Among 10 films that contain thorium, I searched for one with a density of states near the Fermi level of 0.75 states/eV per atom, to within 0.02 states/eV per atom, calculating candidates one by one with PBEsol in the unnamed code. I list the mean nearest-neighbour distance of each candidate here, as known from earlier calculations.

\begin{tabular}{lrrr}
\hline
candidate & crystal structure & film & mean nearest-neighbour distance (Å) \\
\hline
ThLuAl6(11-20) & P-6m2 & 15.7 Å & 2.806 \\
Th2CoPt(001) & – & 8 Å, Pt at the surface & 2.720 \\
ThGa4Co(110) & Cmcm & 11.9 Å & 2.519 \\
Th2SnSb(001) & – & 13 Å, Sn at the surface & 3.119 \\
Th2Cd3Hg3(0001) & – & 10 Å, Hg at the surface & 3.020 \\
ThB6(311) & Pm-3m & 3.7 Å & 1.807 \\
Th5Ni4Pd6Si10(100) & – & 10 Å, Ni at the surface & 2.475 \\
Th2SiGe(010) & Pmc2\_1 & 11.7 Å & 2.830 \\
Th3Si2(101) & P4/mbm & 3.6 Å & 2.766 \\
ThGaSi(100) & I-4m2 & 6.2 Å & 2.644 \\
\hline
\end{tabular}

I rely on a trend seen in earlier results for films that contain thorium: those with a larger mean nearest-neighbour distance mostly have a higher density of states near the Fermi level. The first candidate is Th5Ni4Pd6Si10(100), and its density of states near the Fermi level comes out as 0.72 states/eV per atom. To bring the value up I go to a larger mean nearest-neighbour distance: ThGa4Co(110) at 2.519 Å gives 0.50 states/eV per atom. Against the rule of thumb, ThGa4Co(110) takes the value further from the target. So the mean nearest-neighbour distance is not the only factor, and the search continues. To bring the value up I go to a larger mean nearest-neighbour distance: Th2SiGe(010) at 2.830 Å gives 0.91 states/eV per atom. Drawing a straight line through the two most recent results, the target corresponds to a mean nearest-neighbour distance of roughly 2.709 Å. Of the candidates left, Th2CoPt(001) (2.720 Å) is nearest, and its result is 0.73 states/eV per atom. This crystal meets the target within the tolerance, and I stopped after four runs.